**Screening films with (111) faces for a target surface energy**

Using VASP 6.6.1 with r2SCAN, 11 films with (111) faces are screened one at a time for a surface energy of 2.11 J/m², within 0.08 J/m².

The table below lists the mean nearest-neighbour distance of each candidate, taken from earlier calculations.

| candidate | crystal structure | film | mean nearest-neighbour distance (Å) |
|---|---|---|---|
| Ni3Sn(111) | Cu3Au type | 8.5 Å | 2.53 |
| Mg2Sn(111) | antifluorite | 11.7 Å | 2.88 |
| Rb2PdCl6(111) | Fm-3m | 22.8 Å | 2.59 |
| Ni(111) | fcc | 4.1 Å | 2.41 |
| Cs2ZrI6(111) | Fm-3m | 20.0 Å | 3.15 |
| Sr(111) | bcc | 5.4 Å | 3.90 |
| LuGa3(111) | Cu3Au type | 7.2 Å | 2.85 |
| TaRu3(111) | Cu3Au type | 8.9 Å | 2.63 |
| Al2Cu(111) | antifluorite | 9.9 Å | 2.45 |
| BaCl2(111) | fluorite | 4.2 Å | 3.19 |
| Al3Cu(111) | Cu3Au type | 6.7 Å | 2.68 |

Earlier results for films with (111) faces show that those with a larger mean nearest-neighbour distance mostly have a lower surface energy. This guides the choice of candidates. Mg2Sn(111) was calculated first and gives 0.51 J/m². Next, Ni(111), picked for its smaller mean nearest-neighbour distance of 2.41 Å because the last value was too low. It returns 2.13 J/m². Target of 2.11 J/m² met. This crystal is the one the search was after.